At what pressure does the lattice parameter a of Ca2SiO4 (I4/mmm) come to 3.460 Å, within 0.005 Å? Calculations with rigid-ion Morse in LAMMPS answer this. Results are available solely for 0, 4, 8 and 16 GPa.

The first run, at 0 GPa, gives 3.551 Å. It is known that pressure usually shortens the lattice parameters. As the value obtained so far is too high, 8 GPa is chosen next and yields 3.499 Å. By a straight line through the two latest runs, the target lies at about 14.0 GPa, so 16 GPa is next, giving 3.457 Å. The target of 3.460 Å is thus met within the tolerance.